We want to find the pressure at which SrO (CsCl type) has a volume per atom of 14.35 Å³, to within 0.10 Å³. The calculations are done with r2SCANh in VASP 6.6.1. No settings other than 0, 5, 10, 15 and 20 GPa can be used for a run.

We start at 0 GPa and obtain 14.95 Å³. Known from physics: pressure lowers the volume per atom. With the current value too high, the search moves to 5 GPa and obtains 14.31 Å³. This lies within the tolerance around the target of 14.35 Å³, so the search ends after two runs. For reference, interpolation between the runs gives about 4.69 GPa for exactly 14.35 Å³.